# A target effective hole mass among crystals of four elements

We screen 13 crystals of four elements for an effective hole mass of 1.06 mₑ, with a tolerance of 0.06 mₑ. Each calculation uses PBEsol in SIESTA 5.4.2 and treats a single candidate. Earlier calculations give the band gap of each candidate, as listed below.

```
candidate           band gap (eV)
AlGaAsP (Pmm2)               1.18
LaLuAl2O6 (Fm-3m)            3.19
Al3In2P4N (Cm)               0.64
Li4Zn4SbP3 (P-43m)           0.37
Y2ScGaN4 (C2/m)              0.52
Zn8Te3Se3S2 (Pm)             0.79
Sr2VAlO6 (Fm-3m)             1.26
GaInCdSe4 (I-4)              1.04
TaNbAg2O6 (R3)               1.57
ZnCd5SeS5 (P3m1)             0.90
KLi4Ag3S4 (P-43m)            1.05
Rb2TaAgS4 (Fddd)             2.52
Y4AlInN6 (P3m1)              1.06
```

The choice of candidates follows a trend in earlier results for crystals of four elements. There, a larger band gap mostly comes with a larger effective hole mass.

Our first candidate, ZnCd5SeS5, yields 0.39 mₑ. Since the value is below the target, we try TaNbAg2O6, with a larger band gap of 1.57 eV. This gives 1.81 mₑ. The result is too high. We therefore pick a crystal with a smaller band gap: GaInCdSe4, at 1.04 eV. It gives 0.24 mₑ. A straight line through the last two results puts the target at a band gap of about 1.32 eV. Among the remaining candidates, Sr2VAlO6 comes nearest, at 1.26 eV. It gives 1.06 mₑ. The search is complete after four runs, as this crystal meets the target within the tolerance.